Screening films with (100) faces for a set work function

We search 11 films with (100) faces for a work function of 3.3 eV, allowing 0.1 eV either way. One candidate at a time, the work function is calculated with PBEsol in VASP.

Earlier calculations give us a starting point: the mean nearest-neighbour distance of each candidate, shown in the table below.

```
candidate        crystal structure                     film  mean nearest-neighbour distance (Å)
SiC(100)                      Pmma                    4.5 Å                                 1.74
CrMoP4(100)                      –   7 Å, Mo at the surface                                 2.34
TiVO4(100)                 P-42_1m                    6.8 Å                                 1.82
PdPt4Si2Ge(100)                  –   7 Å, Pd at the surface                                 2.37
Zr2InNi2(100)               P4/mbm                   10.7 Å                                 2.58
CoNi2IrSi8(100)                  –   8 Å, Ir at the surface                                 2.31
CaGa(100)                     Cmcm                    5.9 Å                                 2.83
CoNiSi2(100)                  P2_1                    4.4 Å                                 2.27
WO2(100)                    rutile                    7.4 Å                                 1.94
InAg2IN2(100)                I-4m2                    4.3 Å                                 2.23
Ba4Sr(100)                       –  11 Å, Ba at the surface                                 4.14
```

Among films with (100) faces, a larger mean nearest-neighbour distance usually goes with a smaller work function, according to earlier results. This helps us decide which candidate to try next.

First up is WO2(100). Its work function is 6.1 eV.

The value lies above the target, so we turn to Ba4Sr(100), whose mean nearest-neighbour distance of 4.14 Å is larger. It comes out at 2.4 eV.

The value lies below the target, so we turn to Zr2InNi2(100), whose mean nearest-neighbour distance of 2.58 Å is smaller. It comes out at 3.7 eV.

From a straight line through the previous two results, the target should sit at a mean nearest-neighbour distance near 3.06 Å. The best match left is CaGa(100), whose mean nearest-neighbour distance is 2.83 Å, and it gives 3.0 eV.

So the search ends without a match. Going by the results so far and the rule that guided the search, the crystal we want should have a mean nearest-neighbour distance between 2.58 Å and 2.83 Å, but none of the untried candidates falls in that range. The closest result was that of CaGa(100), at 3.0 eV.